### Search among crystals that contain nitrogen for a crystal with a given minimum direct gap

Aim: a crystal among 14 crystals that contain nitrogen with a minimum direct gap of 2.669 eV, within 0.200 eV. Method: TASK in GPAW 26.7.0, one candidate at a time. I took the crystal structures from a previous relaxation with PBEsol.

I use the known mean atomic mass of each candidate, given in this table:

```
candidate    structure  mean atomic mass (u)
Hf3Si3N8            C2                    52
Sc2AlN3         I4/mmm                    26
InN        zinc blende                    64
Mg3H3N           Pm-3m                    13
AlN           wurtzite                    20
ScN           P6_3/mmc                    29
NaCNO              R3m                    16
InN           wurtzite                    64
ScGaN2            R-3m                    36
GaAlN2           P-4m2                    31
Ga2InN3          I-4m2                    49
GaN           wurtzite                    42
SiGeSnN4    I2_12_12_1                    39
Si3Ge3N8            C2                    30
```

In earlier results for crystals that contain nitrogen, the ones with a higher mean atomic mass have mostly shown a smaller minimum direct gap. This guides which candidate I try next.

I start with GaN. Its minimum direct gap comes out as 3.142 eV. Since the result exceeds the target, I choose Hf3Si3N8, with a higher mean atomic mass of 52 u. It yields 2.785 eV. The result is close enough to 2.669 eV, so this crystal is my answer.